# Sheets that contain oxygen with a given effective electron mass

The effective electron mass of 13 sheets that contain oxygen is calculated one by one with PBE+D3(BJ) in Quantum ESPRESSO 7.5 until one comes to 0.31 mₑ within 0.03 mₑ. Known minimum direct gap of the candidates, from earlier calculations:

```
candidate          form  minimum direct gap (eV)
InBrO      single layer                      2.5
Mg4H2O5    single layer                      2.6
LaIO           2 layers                      3.3
Tl2O       single layer                      1.0
LiIO4          2 layers                      2.0
InClO      single layer                      2.9
SrH4O3         2 layers                      4.2
Bi2S2O     single layer                      1.0
PbO            3 layers                      2.4
CaH2O2         3 layers                      3.7
Ge2CO2         2 layers                      1.6
Sb2IBrO2   single layer                      1.9
MgH2O2         2 layers                      3.3
```

Earlier results for sheets that contain oxygen show that those with a larger minimum direct gap mostly have a larger effective electron mass. This trend guides the choice of candidates, and it applies only to sheets that contain oxygen. The search begins with InClO, whose effective electron mass comes out at 0.39 mₑ. Too high: the search moves to a smaller minimum direct gap, choosing Mg4H2O5 (2.6 eV). The result is 0.87 mₑ. Contrary to the rule of thumb, Mg4H2O5 moves the result away from the target, which shows that the minimum direct gap is not the only factor. The search continues. The next candidate, Tl2O, has a smaller minimum direct gap of 1.0 eV and gives 0.13 mₑ. Drawing a straight line through the last two results gives a minimum direct gap near 1.4 eV. Ge2CO2, with 1.6 eV, is the closest left and gives 0.31 mₑ. With this result the crystal meets the target of 0.31 mₑ, after four runs in all.